# A target maximum zone-centre phonon frequency without LO shift among crystals that contain selenium

We look for a crystal among 9 crystals that contain selenium whose maximum zone-centre phonon frequency without LO shift is 288 cm⁻¹, to within 7 cm⁻¹. Candidates are calculated one by one with PET-MAD-S 1.6 in UPET. The table below lists the mean nearest-neighbour distance of each candidate, taken from earlier calculations.

```
candidate,structure,mean nearest-neighbour distance (Å)
Na6SeC,P-6m2,2.6572
HgPbSe2,P3m1,2.7496
Al2GaInSe6,R3,2.5553
Mg2ZnCdSe4,Pm,2.5260
Zn2BeSeS2,Imm2,2.2056
Cd2SeS,P6_3mc,2.5737
Sn2Bi2Te4Se,Cm,2.9642
Hg6TeSe2S3,P3m1,2.6163
Ga4Au4TeSe6S,Amm2,2.4141
```

The choice is guided by what earlier results show for crystals that contain selenium: where the mean nearest-neighbour distance is larger, the maximum zone-centre phonon frequency without LO shift is mostly lower.

We start with Hg6TeSe2S3. Its maximum zone-centre phonon frequency without LO shift is 263 cm⁻¹. Too low. Moving to a smaller mean nearest-neighbour distance, the search takes Cd2SeS, at 2.5737 Å, which returns 283 cm⁻¹. The target of 288 cm⁻¹ is met by Cd2SeS, at 283 cm⁻¹, after two runs.